Among 12 crystals of space group C2/m, we look for a maximum zone-centre phonon frequency without LO shift of 141.4 cm⁻¹, within 3.0 cm⁻¹, and run EAM in LAMMPS 22 Jul 2025 on one candidate at a time. From earlier calculations, the mean nearest-neighbour distance of each candidate is known:

| candidate | mean nearest-neighbour distance (Å) |
|---|---|
| AgAu6 | 2.86 |
| Ni2AgAu | 2.68 |
| Co2Cu2Ag | 2.57 |
| W4Mo3 | 2.73 |
| Ta2WMo2 | 2.75 |
| AgMo7 | 2.72 |
| Ag3W5 | 2.74 |
| TaMo7 | 2.73 |
| Co4NiPt2 | 2.50 |
| Fe3Ni2Pd | 2.51 |
| CoNi2Pd | 2.53 |
| Zr4Fe3Mo5 | 2.70 |

Earlier work on crystals of space group C2/m shows the maximum zone-centre phonon frequency without LO shift mostly falling as the mean nearest-neighbour distance rises, so candidates with a larger mean nearest-neighbour distance are expected to have a lower maximum zone-centre phonon frequency without LO shift.

TaMo7 comes first and gives 282.3 cm⁻¹. The result exceeds the target. We therefore pick AgAu6, whose mean nearest-neighbour distance is larger at 2.86 Å, and obtain 142.2 cm⁻¹. It is the crystal the search is after, so no further candidate is checked.